Calculations with r2SCAN+rVV10 in VASP 6.6.1 are used to find the biaxial strain in the (010) plane at which V2CdO6 (C2/m) has an effective hole mass of 1.286 mₑ, within 0.008 mₑ. A prior relaxation with PBEsol provided the crystal structures for these calculations. The set of permitted settings is limited to 0, +1, +2 and +3 %.

The initial run is made at 0 % and gives 1.126 mₑ. Only settings on one side of the first run remain, since that run sat at the end of the range and fell below the target. Running +2 % gives 1.222 mₑ. The last two runs define a straight line that meets the target at about +3.3 %. The nearest possible setting, +3 %, yields 1.291 mₑ. This is within the tolerance of the target, and the search ends after three runs.